**Finding a target band gap among crystals of four elements**

Among 8 crystals of four elements, the search looks for one with a band gap of 1.79 eV (within 0.10 eV). Each candidate is calculated separately with PW91 in VASP. The geometries were not relaxed with the method used for the values here, but with PBE. Each candidate's mean atomic mass was available from the start and is listed below.

| candidate | structure | mean atomic mass (u) |
|---|---|---|
| HfSi2GeO8 | P-1 | 36.3 |
| In2SnTe2S2 | I-4m2 | 95.4 |
| Li2TaSbO6 | R-3 | 41.3 |
| Mg2ZnSi3N6 | Cm | 23.5 |
| ZrNbSiGe | R3m | 71.2 |
| Cs2LiMoF6 | Fm-3m | 48.3 |
| V3Mn3Ga2N2 | P-4m2 | 48.5 |
| ZrTiInN | P-6m2 | 67.0 |

Within crystals of four elements, previous results show an opposite trend between the two properties: as the mean atomic mass increases, the band gap mostly decreases. The next candidate is chosen with this in mind.

1. ZrTiInN is calculated first, with a result of 0.00 eV.
2. That is below the target. The next candidate therefore has a lower mean atomic mass: HfSi2GeO8, at 36.3 u, which gives 2.51 eV.
3. A linear estimate from the last two results places the target near a mean atomic mass of 45.1 u. The closest remaining candidate is Cs2LiMoF6, at 48.3 u. It gives 1.83 eV.

The search stops here, since this crystal is the one that was looked for.